Finding the pressure at which BP (zinc blende) reaches a target mean nearest-neighbour distance

Calculations with GFN1-xTB in tblite 0.8.0 were used to determine the pressure at which BP (zinc blende) attains a mean nearest-neighbour distance of 1.9456 Å, within 0.0030 Å. Only the settings 0, 5, 10 and 20 GPa are accessible in the present set of runs.

Our initial setting of 0 GPa gives 1.9810 Å. At this stage the result was too high. It is known that pressure usually brings the atoms closer together, so 10 GPa was chosen next, giving 1.9453 Å. Since this result is within the tolerance, no further runs were needed. In total, the search took two runs. A value of exactly 1.9456 Å corresponds, by interpolation, to roughly 9.92 GPa.